# Tuning the band gap of ZnTe (wurtzite) by pressure

To find the pressure that brings the band gap of ZnTe (wurtzite) to 1.57 eV (within 0.02 eV), a series of LDA calculations was run in FLEUR MaX-R8.1. Prior to the calculations, each structure was relaxed with PBEsol. Runs are available only at 0, 1.5, 3 and 6 GPa.

The first run, at 0 GPa, gives 1.12 eV. Too low at the extreme setting means every candidate left lies on one side of it. The next run uses 3 GPa and returns 1.38 eV. A straight line through the last two runs reaches the target at about 5.2 GPa. The nearest available setting is 6 GPa, which gives 1.58 eV. Since this is within tolerance, the search ends after three runs.